The question here is at which biaxial strain in the (0001) plane the volume per atom of GeSn2Se3 (P-3m1) reaches 25.514 Å³, within 0.030 Å³, and calculations with PBE in GPAW 26.7.0 are used to answer it. The search is confined to the settings -2.25, -1.5, -0.75 and 0 %, since these are the only ones at which a run can be made.

Starting at 0 %, one obtains 25.954 Å³. It is known that stretching a crystal usually gives it more volume. With the current value too high, this fixes the side on which the search must continue, and the run with −1.5 % returned 25.531 Å³. This meets the target 25.514 Å³ within the tolerance, which concludes the search after two runs.